## A chosen lattice parameter a for Au2S (Pn-3m), reached by varying the pressure

At which pressure does the lattice parameter a of Au2S (Pn-3m) reach 5.234 Å, within 0.004 Å? Calculations with rSCAN in VASP 6.6.1 should answer this. The available settings are 0, 1, 2 and 4 GPa, and no others.

Run one is at 4 GPa and yields 5.197 Å. We are too low at the moment. Since pressure usually shortens the lattice parameters, 1 GPa is the sensible next step. It comes out at 5.255 Å. A straight line through the last two runs reaches the target at about 2.1 GPa. The nearest available setting is 2 GPa, which gives 5.234 Å. That matches 5.234 Å within the tolerance, so no more runs are needed.